## Worked solution: matching the mean nearest-neighbour distance of CdTe (wurtzite) by choice of biaxial strain in the (11-20) plane

Question: for which biaxial strain in the (11-20) plane is the mean nearest-neighbour distance of CdTe (wurtzite) equal to 2.824 Å, within 0.001 Å? I settle it with calculations at the Stillinger-Weber level in LAMMPS 22 Jul 2025. I can only carry out calculations at 0, +1, +2 and +3 % and at no other setting.

My first calculation is at 0 %, and the result is 2.817 Å. +2 % is the next setting I try, because the value is too low and stretching a crystal usually moves its atoms apart. It yields 2.831 Å. A linear estimate from the last two runs puts the target at about +1.0 %. I use the nearest setting, +1 %, and obtain 2.824 Å. With this I have met the target of 2.824 Å after three runs.